## Adjusting biaxial strain in the (001) plane to reach a set density for GdRu2 (cubic Laves)

This report covers a search for the biaxial strain in the (001) plane that gives GdRu2 (cubic Laves) a density of 11.76 g/cm³ within 0.01 g/cm³, based on LDA calculations in VASP. Only -2.4, -1.2, 0, +1.2 and +2.4 % are available as settings for the runs.

At 0 %, the first calculation yields 11.71 g/cm³. The result so far is too low, and stretching a crystal usually lowers its density. On that basis the search continues with -2.4 %, which returns 11.79 g/cm³. The last two runs, joined by a straight line, point to roughly -1.5 %. Run at -1.2 %: 11.76 g/cm³. The search ends here, since the result is close enough to the target. Total: three runs.